Determination of the biaxial strain in the (001) plane at which LiGeBO4 (I-4) attains a specified minimum direct gap

For LiGeBO4 (I-4), the biaxial strain in the (001) plane is to be found at which the minimum direct gap equals 4.94 eV within 0.01 eV. Runs are made with PBEsol in VASP. Runs are limited to the following settings: -0.8, 0, +0.8 and +1.6 %.

A first calculation is made at 0 %, with the result 4.98 eV. As the result is too high and a single run does not indicate the direction, a second calculation is performed at +1.6 %, yielding 4.89 eV. A straight line through the last two runs reaches the target at about +0.71 %. The nearest available setting, +0.8 %, gives 4.94 eV. Agreement with the target within the tolerance is reached, and the search is closed, three runs having been made.

In the table below, each run is given in the order in which it was performed.

| strain (%) | minimum direct gap (eV) |
|---|---|
| 0 | 4.98 |
| 1.6 | 4.89 |
| 0.8 | 4.94 |